### Finding the thickness of a film with (010) faces that gives MgHgS2 (Cm) a target minimum direct gap

I look for the thickness of a film with (010) faces at which the minimum direct gap of MgHgS2 (Cm) comes to 2.302 eV, within 0.030 eV, using sX-LDA in VASP. The crystal structures had been relaxed with HSE06 before these calculations. My calculations cover 4.1, 6.2, 8.2 and 10.3 Å and nothing else.

My first run is at 4.1 Å and yields 2.848 eV. At the extreme setting used first, the computed value is too high. The remaining settings lie on a single side, and 8.2 Å is taken next. It gives 2.442 eV. The direction was right, the step too small. At 10.3 Å, further on, I get 2.320 eV. This falls within the tolerance, so I ended the search.